**Looking for a crystal with a chosen ionisation energy among films with (110) faces**

The question here was which of the 14 films with (110) faces reaches an ionisation energy of 7.31 eV to within 0.10 eV. I used PBE in GPAW and calculated the candidates one after the other. The atomic positions and cell shapes come from a relaxation that I had done before with PBEsol.

For each candidate, the band gap is known from earlier calculations, as shown in the following table.

| candidate | crystal structure | film | band gap (eV) |
|---|---|---|---|
| AgCl(110) | rock salt | 3.8 Å | 1.76 |
| InAs(110) | zinc blende | 10.8 Å | 0.68 |
| Na2PS3(110) | C2/m | 5.6 Å | 2.96 |
| BeSnP2(110) | I-42d | 3.8 Å | 1.05 |
| Si2N2O(110) | – | 9 Å, N at the surface | 3.67 |
| HfTiO4(110) | Pmc2_1 | 10.7 Å | 3.06 |
| Li3Sb(110) | Fm-3m | 4.6 Å | 0.53 |
| ZnSnP2(110) | I-42d | 7.9 Å | 0.70 |
| ZnSe(110) | zinc blende | 13.9 Å | 1.78 |
| AlSb(110) | zinc blende | 4.4 Å | 1.43 |
| MgCdSe2(110) | I-42d | 12.7 Å | 1.93 |
| In2Ge2O7(110) | C2/m | 10.5 Å | 1.65 |
| ZrHfO4(110) | I4_1/a | 7.1 Å | 3.55 |
| PbTe(110) | rock salt | 13.6 Å | 0.72 |

Among films with (110) faces, a larger band gap mostly goes with a higher ionisation energy, according to earlier results. This helped me decide which candidate to try.

1. The first candidate I calculated was BeSnP2(110), and its ionisation energy came out as 5.30 eV.
2. Because the result was too low, I looked for a larger band gap and chose HfTiO4(110) at 3.06 eV. I got 7.36 eV.

This crystal is the one I was looking for, so the search ended there.